### Finding the strain along [001] under uniaxial stress that gives Fe2CoNi5 (Pmmm) a chosen volume per atom

At which strain along [001] under uniaxial stress does the volume per atom of Fe2CoNi5 (Pmmm) reach 10.981 Å³, within 0.006 Å³? We answer this with PET-OMat-S calculations in UPET 0.3.1. We can run the calculation only at -2.4, -1.2, 0, +1.2 and +2.4 %.

The search opens with a run at 0 %. It yields 10.999 Å³. So far the value is too high. Given that stretching a crystal usually gives it more volume, the search turns to -1.2 %, where the calculation yields 10.969 Å³. The settings -1.2 % and 0 % are neighbours, and the target 10.981 Å³ lies between their results, yet neither result falls within the tolerance. The closer of the two is -1.2 %, with 10.969 Å³. A straight line between the two results reaches the target at about -0.7 %.